## Crystals of space group I-42m screened by mean nearest-neighbour distance

Target: a mean nearest-neighbour distance of 2.0562 Å within 0.0300 Å. Candidates: 12 crystals of space group I-42m. Calculations: PBE, CP2K 2026.2, one at a time.

The mean atomic mass of each candidate is already known:

| candidate | mean atomic mass (u) |
|---|---|
| HfTi3O8 | 37.5 |
| SrZr2PbO6 | 57.3 |
| Al4SbAs2P | 51.3 |
| KScHf2O6 | 53.7 |
| LaScAl2O6 | 33.4 |
| LaYGa2O6 | 46.3 |
| Li3SbTe4 | 81.6 |
| Na3NbO8 | 24.2 |
| In4SbAs2P | 95.2 |
| Ga4SbAs2P | 72.7 |
| Rb3VSe4 | 77.9 |
| La2MoO6 | 52.2 |

For crystals of space group I-42m, earlier results indicate that mean atomic mass and mean nearest-neighbour distance mostly rise together: a higher mean atomic mass usually means a larger mean nearest-neighbour distance. The next candidate is picked on this basis.

1. Starting with HfTi3O8, the mean nearest-neighbour distance comes out as 1.9067 Å.
2. Too low. Next candidate, higher in mean atomic mass: LaYGa2O6 (46.3 u), with 2.0730 Å.

LaYGa2O6 meets the target with 2.0730 Å, after two runs.